### Finding the biaxial strain in the (001) plane that gives Si5Ge2C3 (I-4m2) a chosen strain normal to the plane

At what biaxial strain in the (001) plane does the strain normal to the plane of Si5Ge2C3 (I-4m2) reach 2.551 %, within 0.300 %? Calculations with PBEsol in VASP 6.6.1 answer this. Each run must use one of the listed settings. These are -3, -1.5, +1.5 and +3 %.

Run one is at +3 %. It yields -2.956 %. We know that a crystal that is stretched in a plane usually gets thinner across it. The current value is too low. This points to -1.5 % as the next setting. The result is 1.302 %.

Draw a straight line through the last two results. It hits the target at about -2.8 %. We run the nearest setting, -3 %, and get 2.527 %. It meets the tolerance. In total the search took three runs.